For Nb2C (Pnma), the biaxial strain in the (001) plane is changed until the volume per atom is 13.99 Å³, within 0.02 Å³. All runs are done with PBEsol in GPAW 26.7.0. Only the values 0, +0.75, +1.5 and +2.25 % can be sampled in the calculations.

We start at 0 %. The result is 13.71 Å³. The value so far is too low. We know that stretching a crystal usually gives it more volume. The next run therefore used +0.75 %. It gave 13.85 Å³. A linear estimate from the last two runs puts the target near +1.50 %. The closest setting is +1.5 %. It gives 13.98 Å³. The target is reached at +1.5 %, where the value is 13.98 Å³. This took three runs.